The question was at which biaxial strain in the (001) plane the mean nearest-neighbour distance of Ba2YCu3O8 (P4/mmm) reaches 2.108 Å, within 0.001 Å. We answered it with PBEsol calculations in VASP. Calculations could be set up at -1, 0, +1 and +2 % and at no other settings.

We started at -1 %, which gave 2.082 Å.

Because stretching a crystal usually moves its atoms apart and the last result was too low, the next setting followed directly: 0 %. Its run gave 2.095 Å.

The last two runs, joined by a straight line, pointed to about +1.0 %. The next run was at +1 %, the nearest available setting, and gave 2.103 Å.

Following a straight line through the last two points, the target should be reached near +1.6 %. We used +2 %, the nearest available setting, and obtained 2.108 Å.

This was within the tolerance, so the search ended after four runs.